# The lattice parameter a of crystals of space group P31m and the search for a match

The task is to find which of 14 crystals of space group P31m has a lattice parameter a of 5.7111 Å, give or take 0.0800 Å. Each candidate is calculated in turn with LAK, using VASP. To guide the choice, the table below gives the mean atomic mass of each candidate, which is known in advance.

| candidate | mean atomic mass (u) |
|---|---|
| Li2Al3AgTe6 | 81 |
| Li3Al2GaO6 | 20 |
| Y3Al2InN6 | 43 |
| Sc6AsN5 | 35 |
| Al3Ga2InN6 | 35 |
| Al6AsN5 | 26 |
| Ga3B2SbAs3N3 | 52 |
| ScAl2B3N6 | 18 |
| AlGa2B3N6 | 24 |
| Al2Ga3InN6 | 38 |
| Mg3Cd3SeS5 | 54 |
| ScAl2Ga3N6 | 33 |
| Al6P5N | 28 |
| Mg3Cd3Se5S | 70 |

The choice of candidates is guided by what earlier results show for crystals of space group P31m: a higher mean atomic mass usually comes with a larger lattice parameter a.

We start with Li3Al2GaO6. Its lattice parameter a is 5.3499 Å.

This is too low, so the next candidate should have a higher mean atomic mass: Al6P5N, with 28 u. It gives 6.4830 Å.

A straight line through the last two results puts the target at a mean atomic mass of about 23 u. Of the candidates left, AlGa2B3N6 comes nearest (24 u), and it gives 5.0195 Å.

Joining the last two results with a straight line points to a mean atomic mass near 26 u. The closest remaining candidate is Al6AsN5, at 26 u, which yields 5.6564 Å.

The target of 5.7111 Å has now been reached closely enough, and this crystal ends the search after four runs.